The question is which of 10 crystals of space group Imm2 has a transverse speed of sound of 3.2 km/s, to within 0.1 km/s. Candidates are calculated one after the other with PBEsol in Quantum ESPRESSO 7.5.

The candidates and their known mean atomic masses are listed below.

```
candidate  mean atomic mass (u)
Al2InAsP2                  50.9
Al2BP3                     26.3
In2Te3                    122.5
MgZnCdO3                   41.7
Ga2BP3                     40.5
B3P2N                      18.1
In2BP3                     55.6
In3SbAsP                   95.4
Zn2HgSe2S                  86.9
Al2GaBi2P                  95.4
```

In crystals of space group Imm2, the transverse speed of sound and the mean atomic mass have mostly varied in opposite directions in earlier results. The search relies on this tendency when choosing candidates.

For the first candidate, B3P2N, the transverse speed of sound is 7.8 km/s.

This result is too high. A crystal with a higher mean atomic mass is taken next. This is Al2GaBi2P, with a mean atomic mass of 95.4 u, and it gives 2.2 km/s.

Fitting a straight line through the last two results points to a mean atomic mass of about 81.6 u. Zn2HgSe2S is the closest candidate left, at 86.9 u, and gives 1.9 km/s.

The result for Zn2HgSe2S moved away from the target, against the rule of thumb. The mean atomic mass is therefore not all that counts. The search goes on. Since the result is too low, a candidate with a lower mean atomic mass is chosen. In2BP3 has a mean atomic mass of 55.6 u and gives 3.2 km/s.

This is the crystal that was looked for. No further candidate needs to be examined.